## Screening crystals of space group C2/m by band gap: a guide for beginners

The task is to pick out, from 10 crystals of space group C2/m, one that has a band gap of 2.5 eV within 0.2 eV. We calculate the band gap for a single candidate at a time with r2SCAN, run in the unnamed code. The geometry of each crystal was taken from a previous relaxation, which used PBEsol as its method. We already know the mean atomic mass for all candidates, and it is listed below.

```
candidate   mean atomic mass (u)
Ca2Ti2MnO8                 27.60
Ba2LaTaO6                  69.05
GaBiO3                     65.34
NiPd                       82.56
W6Mo                      171.28
Tl2BiSbTe4                156.24
Al4Cu3                     42.65
Ti5NbN6                    34.69
Hf4CoIr7                  176.54
Al4SnO8                    27.28
```

Earlier results for crystals of space group C2/m show that those with a higher mean atomic mass mostly have a smaller band gap, and we can use this to guide our choice.

A first calculation for Ti5NbN6 gives 0.0 eV. This is too low, so we next try a crystal with a lower mean atomic mass: Al4SnO8, whose mean atomic mass is 27.28 u. It gives 4.3 eV. The result is too high. Following our rule, we turn to Ca2Ti2MnO8, which has a higher mean atomic mass of 27.60 u, and obtain 2.7 eV. That is close enough to 2.5 eV, which makes this crystal the one we wanted. We needed three runs to find it.